The question here is at which biaxial strain in the (001) plane the minimum optical phonon frequency of CaMoO4 (I4_1/a) reaches 108 cm⁻¹, within 1 cm⁻¹, and we answer it with PBEsol calculations in VASP. What we have to work with is a fixed set of settings, namely -2, -1, 0, +1 and +2 %.

The first run is at 0 %, and it comes out at 103 cm⁻¹. Too low, but one run alone doesn't show the direction, so we try -2 % next and get 94 cm⁻¹. Following a straight line through the last two results lands us near +1.1 %. Running at the closest setting, +1 %, we get 108 cm⁻¹. That result is within the tolerance, and the search ends.